The candidates are 10 crystals that contain yttrium. The goal is an elastic constant C33 of 116 GPa, within 9 GPa. We calculate the elastic constant C33 of one candidate after another, with PET-OMat-S in UPET.

We already have the volume per atom of each candidate from earlier calculations. They are listed below.

\begin{tabular}{lrr}
\hline
candidate & structure & volume per atom (Å³) \\
\hline
LaYB8C4 & I4/mmm & 9.264 \\
Y2MnFePb2 & P-4m2 & 23.624 \\
Y6AlGaC2 & P4/mmm & 23.096 \\
YCr2BiO6 & R3 & 12.928 \\
Y2Pt2SiTe & R3m & 23.159 \\
YAl8Co4 & I4/mmm & 14.260 \\
YAlAsP & R3m & 26.816 \\
Y2O3 & P-3m1 & 13.747 \\
Y2Sc3N5 & I4/mmm & 12.911 \\
YMnGa & P4/nmm & 19.774 \\
\hline
\end{tabular}

Earlier results for crystals that contain yttrium show that a larger volume per atom mostly goes with a lower elastic constant C33. We use this to choose.

1. We begin with Y2Sc3N5 and get 332 GPa.
2. Too high. Next is Y6AlGaC2, whose volume per atom is larger (23.096 Å³). The result is 174 GPa.
3. Above the target. The next candidate, YAlAsP, has a larger volume per atom of 26.816 Å³. It gives 122 GPa.

This crystal fits. The search stops here.